On the pressure required for a given mean nearest-neighbour distance of Hf2TiMoN4 (P4mm)

The aim is to find the pressure at which the mean nearest-neighbour distance of Hf2TiMoN4 (P4mm) equals 2.124 Å, within a tolerance of 0.001 Å. The calculations use PBE in VASP. The set of settings at which calculations were possible is limited to 0, 3, 6 and 9 GPa.

A first run is made at 3 GPa, giving 2.121 Å. At this stage the result is too low. It is known that pressure usually brings the atoms closer together, and the search therefore moves to 0 GPa. This setting gives 2.126 Å. The search ends without a suitable setting. Although 2.124 Å lies between the results for 0 GPa and 3 GPa, which are adjacent among the available settings, both fall outside the tolerance. Of these, 0 GPa comes closest, giving 2.126 Å, and a straight line between the two results would reach the target near 1.2 GPa.